### Search over the biaxial strain in the (110) plane for a desired mean nearest-neighbour distance of Mg2SiSnAs4 (I-4)

The target is a mean nearest-neighbour distance of 2.438 Å for Mg2SiSnAs4 (I-4), to within 0.001 Å. Runs with PBEsol in GPAW 26.7.0 at different values of the biaxial strain in the (110) plane are used to locate it. We were able to run the calculations at -3, -2, -1 and 0 %, and at no other settings.

At -1 %, the starting point, the result is 2.447 Å. Because stretching a crystal usually moves its atoms apart, a result that is too high tells us which side of the range to try next. We therefore choose -3 % and obtain 2.430 Å.

From a straight line through the latest two values, the target falls at roughly -2.1 %. Running the nearest setting, -2 %, gives 2.438 Å. This lies within the tolerance, which completes the search.